For Zn3CdO4 (Pm), we look for the biaxial strain in the (001) plane that brings the density to 6.113 g/cm³, allowing a tolerance of 0.010 g/cm³. Each run is a PET-MAD-S 1.6 calculation in UPET. The settings open to us are limited to -3, -1.5, 0, +1.5 and +3 %, so only these can be considered.

A first run at 0 % gives a value of 6.044 g/cm³. We know that stretching a crystal usually lowers its density. With the current value too low, this points to −3 % as the next setting, and the run there gives 6.198 g/cm³. If we draw a straight line through the last two results, it meets the target near −1.3 %. We therefore run at −1.5 %, the closest available setting, and obtain 6.119 g/cm³. That lies close enough to the target of 6.113 g/cm³, and the search is complete after three runs.